## Finding a crystal with a given surface energy among films with (010) faces that contain molybdenum

We search 13 films with (010) faces that contain molybdenum for one with a surface energy of 2.8 J/m², within 0.1 J/m², computing candidates one by one with PET-OMat-S in UPET 0.3.1.

Below, each candidate is listed with its mean nearest-neighbour distance from earlier calculations.

| candidate | crystal structure | film | mean nearest-neighbour distance (Å) |
|---|---|---|---|
| TaMo3N4(010) | C2/m | 5.7 Å | 2.06 |
| NbW2Mo2(010) | Fmm2 | 4.5 Å | 2.60 |
| TaWMo2Si8(010) | Cmm2 | 11.8 Å | 2.56 |
| AgMo4(010) | Fmmm | 8.8 Å | 2.63 |
| Ta2WMo2(010) | Cm | 6.8 Å | 2.70 |
| ZrMoP2(010) | Imm2 | 3.4 Å | 2.46 |
| AlWMo2N4(010) | Cm | 6.2 Å | 1.91 |
| InMoO4(010) | Cmmm | 10.2 Å | 2.01 |
| VMoGe4(010) | P2_1/m | 5.2 Å | 2.55 |
| Ta2WMoSi8(010) | Cmm2 | 12.0 Å | 2.57 |
| ZrHf2MoC4(010) | C2/m | 4.9 Å | 2.17 |
| MoSiGe(010) | P2_1/m | 5.1 Å | 2.51 |
| HfMoP2(010) | Imm2 | 5.1 Å | 2.45 |

Earlier results for films with (010) faces that contain molybdenum show that those with a larger mean nearest-neighbour distance mostly have a higher surface energy. This guides the choice of candidates.

1. A first run on InMoO4(010) yields 0.6 J/m².
2. Too low. Moving to a larger mean nearest-neighbour distance, we try Ta2WMo2(010) (2.70 Å) and get 2.8 J/m².

With this result, the crystal that was looked for is found after two runs.